Task: among 11 crystals of two elements, identify one whose density is 10.65 g/cm³ to within 0.40 g/cm³. The density is obtained with RPBE calculations in the unnamed plane-wave code, one crystal at a time.

The candidates are listed below with their mean atomic mass, which is known beforehand.

| candidate | mean atomic mass (u) |
|---|---|
| MgS (zinc blende) | 28.2 |
| MnO (rock salt) | 35.5 |
| HfPd (CsCl type) | 142.5 |
| GaSb (I-4m2) | 95.7 |
| MnPt (P4/mmm) | 125.0 |
| Cu3N (ReO3 type) | 51.2 |
| BN (wurtzite) | 12.4 |
| BN (zinc blende) | 12.4 |
| AlN (wurtzite) | 20.5 |
| NbPd2 (Immm) | 101.9 |
| SiC (wurtzite) | 20.0 |

For crystals of two elements, earlier results show the density is mostly higher where the mean atomic mass is higher. That points the way.

We begin with MgS, which gives 1.97 g/cm³. The value is too low. Moving to a higher mean atomic mass, MnPt (125.0 u) gives 13.34 g/cm³. Linearly, the target corresponds to a mean atomic mass of about 102.1 u. Among the remaining crystals, NbPd2, with 101.9 u, is nearest. It gives 10.43 g/cm³. The target of 10.65 g/cm³ is met by NbPd2 (10.43 g/cm³), after three runs.